# LaB6 (Pm-3m): biaxial strain in the (001) plane needed for a given volume per atom

LaB6 (Pm-3m), volume per atom. Want 10.100 Å³, within 0.020 Å³. Will scan biaxial strain in the (001) plane. PBE calculations in VASP. We can compute at -2.4, -1.6, -0.8 and 0 % and at no other settings.

Started at 0 %. Result: 10.241 Å³.
-0.8 % is next, because stretching a crystal usually gives it more volume and the value so far is too high. It gives 10.087 Å³.
That is within the tolerance. We stop here.